## Screening crystals that contain tin for a prescribed Young's modulus

Which of the 13 crystals that contain tin has a Young's modulus of 117.91 GPa? A result within 4.00 GPa is accepted, and the Young's modulus is obtained for each candidate separately from SevenNet-0 calculations in SevenNet 0.13.0. Earlier calculations provide the volume per atom for every candidate, as given in the following table.

| candidate | structure | volume per atom (Å³) |
|---|---|---|
| Mg3MnNi8Sn4 | Pm-3m | 14.435 |
| SrCa6Sn | P4/mmm | 38.263 |
| La2SnPbO2 | P4mm | 24.486 |
| HgSnCO | R3m | 16.965 |
| LaCeCu2Sn2 | P-3m1 | 24.038 |
| VSn3TeS7 | R3m | 24.226 |
| CoCu2Sn | Cmcm | 13.883 |
| ZrHfSnS6 | P3m1 | 21.093 |
| CoAuSn8 | C222 | 24.603 |
| Ti5SnAs6 | C2/m | 18.315 |
| Si4Ge5Sn | Imm2 | 23.196 |
| Sr2SnPbO6 | P4mm | 14.988 |
| HfZn2SnO6 | R3 | 11.799 |

For crystals that contain tin, earlier results indicate that the Young's modulus is mostly lower where the volume per atom is larger. This trend is used in choosing the next candidate. The search is begun with HfZn2SnO6, for which 181.86 GPa is obtained. Since the result exceeds the target, the next candidate should have a larger volume per atom. Si4Ge5Sn is chosen (23.196 Å³), and 66.86 GPa is obtained. Drawing a straight line through the two most recent results places the target near a volume per atom of 18.137 Å³. The candidate closest to this is Ti5SnAs6 (18.315 Å³), which yields 102.89 GPa. A straight-line estimate gives a volume per atom of approximately 16.280 Å³ for the target. Of the candidates left, HgSnCO lies nearest, at 16.965 Å³, and a value of 106.57 GPa is found. Since the result falls short of the target, the next candidate should have a smaller volume per atom. Sr2SnPbO6 is chosen (14.988 Å³), and 136.48 GPa is obtained. On the basis of the results obtained and the rule used to guide the search, the required crystal is expected to have a volume per atom between 14.988 Å³ and 16.965 Å³. None of the candidates not yet calculated falls within this interval. The closest value found is that of HgSnCO, 106.57 GPa, and the search is therefore ended after five runs.